Picking out one of the films with (11-20) faces with a given surface energy

Among 11 films with (11-20) faces, which one has a surface energy of 0.818 J/m², within 0.030 J/m²? We calculate the surface energy one candidate at a time with r2SCAN in VASP. Each candidate's mean nearest-neighbour distance is already known from earlier calculations, and the table below lists them:

| candidate | crystal structure | film | mean nearest-neighbour distance (Å) |
|---|---|---|---|
| InSb(11-20) | wurtzite | 4.6 Å | 2.7877 |
| Al3AsPN(11-20) | P3m1 | 7.3 Å | 2.1001 |
| LaSeF(11-20) | P6_3/mmc | 8.4 Å | 2.5725 |
| ZnCdO2(11-20) | R3m | 5.1 Å | 1.9506 |
| TaSiC2(11-20) | R3m | 8.0 Å | 1.9018 |
| Cu2AsCl(11-20) | P3m1 | 10.0 Å | 2.2844 |
| InAlSb2(11-20) | R3m | 6.7 Å | 2.7088 |
| Al2PN(11-20) | P3m1 | 5.2 Å | 1.9578 |
| AlIn2SbP2(11-20) | P-3m1 | 3.8 Å | 2.4841 |
| ZnCd4Te5(11-20) | R3m | 6.8 Å | 2.7383 |
| NiAg(11-20) | WC type | 8.1 Å | 2.4815 |

What guides the choice is a trend in earlier results for films with (11-20) faces: where the mean nearest-neighbour distance is larger, the surface energy is mostly lower.

The first candidate is AlIn2SbP2(11-20), with a surface energy of 0.408 J/m². We're below the target, so we pick Cu2AsCl(11-20), whose mean nearest-neighbour distance of 2.2844 Å is smaller. That gives 0.028 J/m². The result for Cu2AsCl(11-20) moved away from the target, against the rule of thumb, so the mean nearest-neighbour distance isn't the whole story. Still, the search goes on. Since that is too low, ZnCdO2(11-20), with a smaller mean nearest-neighbour distance of 1.9506 Å, is next. Result: 0.901 J/m². A straight line through the last two results puts the target at a mean nearest-neighbour distance of about 1.9823 Å. Among the candidates left, Al2PN(11-20) comes nearest with 1.9578 Å, and it gives 0.801 J/m². So the search stops here, since this crystal is the one we were after, found after four runs.